Among 15 crystals that contain iron, we calculate the density of states near the Fermi level of one candidate at a time with PBE in CP2K, looking for one within 0.030 states/eV per atom of 0.301 states/eV per atom. Before these calculations, the structures had been relaxed with PBEsol. The mean atomic mass of every candidate is already known:

| candidate | structure | mean atomic mass (u) |
|---|---|---|
| FeNi | P4/mmm | 57 |
| Fe2Si | P6_3/mmc | 47 |
| VMn2FeO6 | P4/mmm | 31 |
| FeNiB2 | I-4m2 | 34 |
| Ba2TaFeO6 | P4/mmm | 61 |
| FeNiB2 | P2_1/m | 34 |
| FeNi | R-3m | 57 |
| FeCo | CsCl type | 57 |
| Sc2FeRuO6 | R3 | 34 |
| Sr2MnFeO6 | P4/mmm | 38 |
| FeBO3 | R-3c | 23 |
| FeCo3Si4 | R3 | 43 |
| ScFe2 | cubic Laves | 52 |
| YScFe4 | F-43m | 60 |
| V6FePd | Pm-3 | 58 |

Earlier results for crystals that contain iron offer a useful guide: those with a higher mean atomic mass mostly have a higher density of states near the Fermi level as well.

We start with FeNi (P4/mmm), which comes out at 0.594 states/eV per atom. The value lies above the target. A crystal with a lower mean atomic mass should help, so FeCo3Si4 (43 u) is next, giving 0.575 states/eV per atom. That is too high, so the next pick has a lower mean atomic mass: VMn2FeO6, at 31 u. It gives 0.285 states/eV per atom. That settles it: this crystal is the one we were after.